# Finding the biaxial strain in the (110) plane at which LiLu4AlSe8 (F-43m) attains a chosen strain normal to the plane

The aim here is to find at which biaxial strain in the (110) plane the strain normal to the plane of LiLu4AlSe8 (F-43m) comes to -1.08 %, within 0.20 %. I answer this with PBEsol calculations in VASP. Calculations can be carried out only at the following settings: -2.4, -1.2, +1.2 and +2.4 %.

The first run, at -2.4 %, gave 2.48 %. It is known that a crystal that is stretched in a plane usually gets thinner across it. As my value so far was too high, I moved to -1.2 %, where the calculation gave 1.18 %. A linear estimate from the last two runs places the target near +0.9 %. I therefore ran at +1.2 %, the closest setting available, and obtained -1.06 %. This lies within the tolerance around the target of -1.08 %, so I ended the search after three runs.